### Work function across films with (100) faces that contain germanium: looking for a match

Target: a work function of 5.00 eV, within 0.02 eV, among 9 films with (100) faces that contain germanium. Calculations are r2SCAN in the unnamed code, one candidate per run. Listing the mean nearest-neighbour distance of each candidate, taken from calculations done before:

\begin{tabular}{lrrr}
\hline
candidate & crystal structure & film & mean nearest-neighbour distance (Å) \\
\hline
BaMgAgGe2(100) & I-4m2 & 9.0 Å & 2.7630 \\
Nb3Si3GeAs2(100) & – & 10 Å, Ge at the surface & 2.5743 \\
VMo3Si2Ge2(100) & – & 10 Å, V at the surface & 2.4872 \\
CoCuGe2(100) & Pmn2\_1 & 8.7 Å & 2.3230 \\
Ru2SiGe(100) & P2\_1 & 4.8 Å & 2.4137 \\
TiTaSi2Ge2(100) & C2 & 8.5 Å & 2.5309 \\
Pt6Si3GeSn2(100) & – & 8 Å, Sn at the surface & 2.4667 \\
Pt2SiGe(100) & – & 8 Å, Ge at the surface & 2.4597 \\
LuNi2Ge2(100) & I4/mmm & 8.1 Å & 2.4167 \\
\hline
\end{tabular}

Previous results for films with (100) faces that contain germanium link a larger mean nearest-neighbour distance with a smaller work function in most cases, and I choose the next candidate with that in mind.

The first candidate is Nb3Si3GeAs2(100), and its work function comes out as 4.52 eV.

Too low. I moved to Pt2SiGe(100), whose mean nearest-neighbour distance is smaller (2.4597 Å), and got 4.99 eV.

Close enough to 5.00 eV. This is the one.